For CdO (CsCl type), the aim was to find the pressure at which the density came to 8.954 g/cm³, to within 0.030 g/cm³. This was done by calculations with r2SCAN-L, using VASP. Calculations could be performed at 0, 3, 6 and 12 GPa, and at these settings alone.

At 3 GPa, the first calculation yielded 8.796 g/cm³.

Because pressure raises the density, and the value up to this point was too low, 6 GPa was taken as the next setting. It yielded 8.960 g/cm³.

Since the value was within the tolerance, the search concluded, having required two runs in all.